Which of 16 crystals that contain cobalt has a formation energy of -0.3917 eV/atom, within 0.0800 eV/atom? The formation energy is calculated for one candidate at a time with PBEsol in VASP.

For each candidate, the mean nearest-neighbour distance is already known from earlier calculations. The values follow.

\begin{tabular}{lr}
\hline
candidate & mean nearest-neighbour distance (Å) \\
\hline
MgCo6Sn6 (P6/mmm) & 2.62 \\
Ti6Co2NiW3 (Cmmm) & 2.61 \\
Al2CoO4 (spinel) & 1.92 \\
Co2PdPbO4 (P2/m) & 1.97 \\
CoCu4Pt (R-3m) & 2.35 \\
Co3Mo3SiGe2 (P-6) & 2.38 \\
FeCoNiW (Cmme) & 2.49 \\
Al4Co (I4/m) & 2.64 \\
Al3Co (Imm2) & 2.45 \\
FeCoAs2 (Pmn2\_1) & 2.29 \\
CoRhRu2 (Pmm2) & 2.57 \\
TaCo3 (Cu3Au type) & 2.54 \\
GaCo4Ru3 (P4/mmm) & 2.52 \\
Nb2Co9Mo (R3m) & 2.45 \\
FeCoSi4 (R-3m) & 2.31 \\
Li3NbCo2O6 (C2/m) & 1.98 \\
\hline
\end{tabular}

The candidates are crystals that contain cobalt. In earlier results for such crystals, a larger mean nearest-neighbour distance mostly went with a higher formation energy. This rule guides the search.

1. The first calculation, for Nb2Co9Mo, gives -0.1875 eV/atom.
2. The value is too high. So the next pick is Co3Mo3SiGe2, whose mean nearest-neighbour distance is smaller, at 2.38 Å. It gives -0.2759 eV/atom.
3. By a straight line through the last two results, the target lies near a mean nearest-neighbour distance of 2.29 Å. FeCoAs2 comes closest among the rest (2.29 Å) and gives -0.3669 eV/atom.

Its value meets the target of -0.3917 eV/atom. This is the crystal that was looked for.